The question was what share of Te replaced by S brings the volume per atom of ZnTe (zinc blende) to 24.10 Å³, give or take 0.40 Å³. I searched for the answer with Stillinger-Weber in LAMMPS 22 Jul 2025. The settings available to me are 0, 25, 50, 75 and 100 %, and nothing in between.

I began with 100 %, which gave 19.75 Å³.
The value from my first run was too low, and that run had used the last setting available in that direction. That left one side only, so I tried 75 % and got 22.13 Å³.
Following a straight line through the last two results, I expected the target near 54 %. So I tried 50 %, the nearest setting, and got 24.23 Å³.
Close enough to the target, so I stopped here.